This section locates, by LDA calculations in ABINIT, the biaxial strain in the (0001) plane for which the minimum direct gap of Al2BP3 (P3m1) equals 1.37 eV within 0.01 eV. Structural relaxation had been carried out with PBEsol before the present calculations. Calculations are available only at -2.4, -1.6, -0.8 and 0 %.

At 0 %, the first calculation yields 1.22 eV. Because the first run, at the end of the range, produced a value below the target, the search continued on the only side left. The run at -1.6 % gave 1.35 eV. The direction was correct but the step too small. The run at -2.4 %, beyond the last one, yields 1.41 eV. The search ends unsuccessfully: -2.4 % and -1.6 % are neighbours whose results enclose 1.37 eV, yet both miss the tolerance. Interpolating linearly gives about -1.87 %. Of the two, -1.6 % is closer, at 1.35 eV.